Here I determine, with r2SCAN calculations in VASP, the pressure at which Na3YBr6 (Fm-3m) has a lattice parameter a of 10.6237 Å within 0.0300 Å. I can give results for 0, 2, 4 and 6 GPa only, since these are the settings at which runs are possible.

Starting at 0 GPa, I get 11.1302 Å. Because pressure usually shortens the lattice parameters and the current value is too high, the next setting to try is 4 GPa. It gives 10.6118 Å. That is close enough to the target of 10.6237 Å, and the search ends here. By interpolation between the runs, the value would be exactly 10.6237 Å at about 3.91 GPa.